Question: at which strain along [001] under uniaxial stress does TiN (rock salt) reach a volume per atom of 9.475 Å³, to within 0.010 Å³? The answer comes from r2SCAN+D3(BJ)-ATM calculations run in the unnamed plane-wave code. The available runs cover -2, -1, 0, +1 and +2 %, and nothing in between or beyond.

The search begins at -2 %, with a result of 9.287 Å³. The value so far is too low. Since stretching a crystal usually gives it more volume, the next setting to try is -1 %, which gives 9.348 Å³.

A linear estimate from the last two runs points to about +1.1 %. We use +1 %, the closest setting available, and get 9.476 Å³. That is within the tolerance, so the search stops here.